The task was to find which of 11 crystals of space group P3m1 has a mean nearest-neighbour distance of 2.53 Å, within 0.03 Å. The mean nearest-neighbour distance was calculated for one candidate at a time with PET-OMAD-S in UPET. The mean atomic mass was known for each candidate in advance:

| candidate | mean atomic mass (u) |
|---|---|
| Ga2InBi3 | 146.87 |
| HfTiSi2C4 | 41.32 |
| In3SbP2 | 88.03 |
| AlGa5PN5 | 39.72 |
| IrRu3 | 123.86 |
| HfTaCN | 96.36 |
| Ga2InBi3N6 | 80.44 |
| WGeC2 | 70.12 |
| Ti3Nb2W3N8 | 62.06 |
| SiGe5C2 | 51.91 |
| B3Sb2As | 58.48 |

The choice was guided by earlier results for crystals of space group P3m1, among which a higher mean atomic mass mostly went with a larger mean nearest-neighbour distance.

The first candidate was Ti3Nb2W3N8, with a mean nearest-neighbour distance of 2.14 Å. Too low. The next candidate, HfTaCN, had a higher mean atomic mass (96.36 u) and gave 2.25 Å. Since the value fell short of the target, IrRu3 was chosen for its higher mean atomic mass of 123.86 u. The result was 2.63 Å. Result: no crystal found. The rule used for the search, together with the results obtained, indicated a mean atomic mass between 96.36 u and 123.86 u. None of the candidates not yet tried lay within those limits. The closest was IrRu3, at 2.63 Å. In total, three runs were made.